We search 9 crystals that contain phosphorus for one with a static permittivity of 12.9 to within 0.1, running PBEsol calculations in Quantum ESPRESSO one candidate at a time.

From earlier calculations we already know the band gap of each candidate:

| candidate | structure | band gap (eV) |
|---|---|---|
| Sr3PCl3 | Pm-3m | 1.48 |
| LiMgP | half-Heusler | 1.41 |
| AlBPN | I2_12_12_1 | 0.59 |
| B12SbP | R3m | 2.55 |
| AlGa3P4 | Pmm2 | 1.47 |
| Al2AsP | Pmc2_1 | 1.55 |
| Al4As3P | P-4m2 | 1.22 |
| Al3P2N | Cmc2_1 | 1.82 |
| Li9PN2 | R-3m | 0.96 |

Among crystals that contain phosphorus, a larger band gap has mostly gone with a lower static permittivity in earlier results, which helps us decide what to try. The search begins with Sr3PCl3, which gives 10.1. That is too low, so the next candidate should have a smaller band gap: Al4As3P, with 1.22 eV. It gives 11.2. A straight line through the last two results puts the target at a band gap of about 0.82 eV. Of the crystals left, Li9PN2 comes nearest, at 0.96 eV, and gives 12.9. That is a hit: Li9PN2 gives 12.9, close enough to 12.9, found after three runs.